Screening crystals of space group P3m1 for a given volume per atom

Among 13 crystals of space group P3m1, we look for one with a volume per atom of 22.09 Å³, within 0.70 Å³. Each candidate is calculated in turn with PBE in the unnamed code.

The candidates and their known mean atomic masses are as follows.

\begin{tabular}{lr}
\hline
candidate & mean atomic mass (u) \\
\hline
ScTl2PtN3 & 98.7 \\
AlB3P4 & 22.9 \\
RuB2N3 & 27.5 \\
MgZn5O6 & 37.3 \\
MgZnO2 & 30.4 \\
Na4BeHg2 & 71.7 \\
Ga2PtS4 & 66.1 \\
Al3Ga3N2 & 39.8 \\
Si3Sb2Te & 75.9 \\
ScAl2N3 & 23.5 \\
HfSi3O8 & 32.6 \\
Sr2BeTe3 & 94.5 \\
LaY3O6 & 50.2 \\
\hline
\end{tabular}

Within crystals of space group P3m1, earlier results link a higher mean atomic mass to a larger volume per atom in most cases. This points the search to the next candidate.

The first candidate is MgZn5O6, with a volume per atom of 12.31 Å³. The result is below the target. We turn to Ga2PtS4, whose mean atomic mass is higher at 66.1 u, and obtain 24.81 Å³. Since the value exceeds the target, LaY3O6 follows, with a lower mean atomic mass of 50.2 u. It yields 14.49 Å³. No crystal meeting the condition was found in three runs. Taken together with the guiding rule, the results narrow the wanted mean atomic mass to the interval between 50.2 u and 66.1 u. The untried candidates all lie outside it, so the search ends. The closest value obtained was 24.81 Å³, for Ga2PtS4.